The task is to find the biaxial strain in the (0001) plane at which AlInSbN (R3m) has a volume per atom of 21.263 Å³, within 0.060 Å³. The runs use LDA in SIESTA 5.4.2. Only the following settings are available: -2, -1, 0, +1 and +2 %.

To begin, 0 % is tried, giving 21.079 Å³. Here the value is too low. It is known that stretching a crystal usually gives it more volume, so +2 % is chosen next. The run gives 21.662 Å³.

The straight line through the last two points meets the target near +0.6 %. Next, then, is +1 %, with 21.366 Å³. Conclusion: no setting meets the target. 0 % and +1 % are neighbours, and the target of 21.263 Å³ falls between their results without either coming within the tolerance. Closest is +1 % at 21.366 Å³, and linear interpolation puts the target near +0.6 %.